I wanted to find the pressure at which LaNb2AgO7 (I-4m2) has a volume per atom of 13.65 Å³ (tolerance 0.05 Å³), so I ran VASP with PBEsol at several settings. The settings available to me are 0, 2.5, 5, 7.5 and 10 GPa, and nothing in between.

I began with 0 GPa, which gave 14.40 Å³. The value so far was too high. Since pressure lowers the volume per atom, I knew which side to go to, and the next run at 2.5 GPa gave 14.08 Å³. From a linear estimate based on the last two results, the target should lie near 5.9 GPa. I ran the closest available setting, 5 GPa, and got 13.79 Å³. The last step went the right way but not far enough, so I went on to 10 GPa. It gave 13.28 Å³. A linear estimate from the two latest runs gives about 6.4 GPa. The nearest available setting is 7.5 GPa, and there the result was 13.53 Å³. I ended without a setting that works. 5 GPa and 7.5 GPa are adjacent settings whose results bracket 13.65 Å³, yet both miss the tolerance. 7.5 GPa comes closest at 13.53 Å³, and interpolating linearly puts the target near 6.3 GPa.